Target: a formation energy of -1.57 eV/atom, within 0.05 eV/atom. The candidates are 10 crystals of space group Cmm2. Their formation energy is calculated one by one with PBEsol in GPAW 26.7.0. The mean atomic mass of every candidate is already known. It is listed below.

| candidate | mean atomic mass (u) |
|---|---|
| WGe2PbO8 | 55.36 |
| NbAg3Te2S2 | 91.98 |
| WMoO6 | 46.97 |
| NbAu3Te2S2 | 125.39 |
| Zn3CdSe2S2 | 66.33 |
| ZrSnSe2S2 | 72.00 |
| ZnCd3Se2S2 | 78.08 |
| NbCu3Te2S2 | 75.36 |
| HfCo5NiGe6 | 74.43 |
| TaCu3Te2Se2 | 98.09 |

Among crystals of space group Cmm2, a higher mean atomic mass mostly goes with a higher formation energy. Earlier results show this. The choice of candidate follows from it.

First candidate: TaCu3Te2Se2. The calculation gives -0.35 eV/atom.

That is too high. The next candidate has a lower mean atomic mass. It is WGe2PbO8, with a mean atomic mass of 55.36 u. It gives -1.56 eV/atom.

The match is found. The search ends here, after two runs.